## Which of the crystals that contain titanium has the mean nearest-neighbour distance we need

The question was which of 11 crystals that contain titanium has a mean nearest-neighbour distance of 2.5970 Å, to within 0.0300 Å. I calculated the mean nearest-neighbour distance for one candidate at a time with PBE in GPAW 26.7.0. For guidance, the table below gives the known mean atomic mass of each candidate.

```
candidate	structure	mean atomic mass (u)
SrCaZrTiO6	F-43m	36.28
Ca2TiSnO6	Pmm2	34.27
Sr2TiGeO6	Fm-3m	39.17
Ti2NCl	P-6m2	36.30
TiTaNbC3	P3m1	59.63
TiNbV2O8	Cmm2	30.89
TiTaC2	P-6m2	63.21
HfTi3O8	C2/m	37.51
TiGeO3	P4mm	33.70
TiAl2Ni	P3m1	40.13
Ti2FeNiSn2	P-4m2	74.62
```

Earlier results for crystals that contain titanium show that those with a higher mean atomic mass mostly have a larger mean nearest-neighbour distance, and I used that to guide the choice.

The search began with Ti2NCl, giving 2.2720 Å.

Being below the target, this pointed towards a higher mean atomic mass, so I took TiTaNbC3 next, with a mean atomic mass of 59.63 u, and got 2.2090 Å.

With TiTaNbC3 the search went backwards, despite the rule of thumb, so the mean atomic mass evidently isn't everything. With the result too low, I turned to Ti2FeNiSn2, which has a higher mean atomic mass (74.62 u), and obtained 2.5844 Å.

So this is the crystal in question, and the search ended after three runs.